### Search among crystals of space group P4/mmm for a wanted effective hole mass

We searched 10 crystals of space group P4/mmm for one with an effective hole mass of 1.945 mₑ, within 0.030 mₑ, calculating the effective hole mass of each candidate in turn with GLLB-SC in GPAW. The calculations started from crystal structures that had been relaxed with r2SCAN.

For each candidate, the minimum direct gap was available from previous calculations. These values are listed here.

| candidate | minimum direct gap (eV) |
|---|---|
| Sr3Hf2SnO9 | 5.781 |
| HfSnSO2 | 1.445 |
| BaTiSO2 | 1.931 |
| SrMgSe2 | 2.897 |
| HfSnO4 | 2.902 |
| HfTiPb2O6 | 3.228 |
| CsPbBrCl2 | 3.095 |
| SrCaTe2 | 3.346 |
| TiPbSO2 | 0.665 |
| SrCaS2 | 4.850 |

We used a trend seen in earlier results for crystals of space group P4/mmm: a larger minimum direct gap mostly went with a larger effective hole mass.

The search began with BaTiSO2. Its effective hole mass was calculated as 0.638 mₑ. Since the value was too low, the next candidate had a larger minimum direct gap. This was Sr3Hf2SnO9, with a minimum direct gap of 5.781 eV, and it gave 1.948 mₑ. This crystal met the requirement, and no further candidates were checked.